At which biaxial strain in the (001) plane does the minimum direct gap of Zr2HfTiO8 (Pm) come to 3.709 eV, within 0.050 eV? Calculations with PBEsol in GPAW 26.7.0 answer the question. For this question, the data set offers runs at -3, -1.5, 0, +1.5 and +3 % and nowhere else.

The first run, at -1.5 %, gives 3.553 eV. Too low, but one run leaves the direction unknown. We therefore run at -3 %, which yields 3.816 eV. Between -3 % and -1.5 % the result passes the target of 3.709 eV, but both values stay outside the tolerance and no further setting is available. The best result is 3.816 eV, at -3 %. A straight line through the two results reaches the target at about -2.4 %.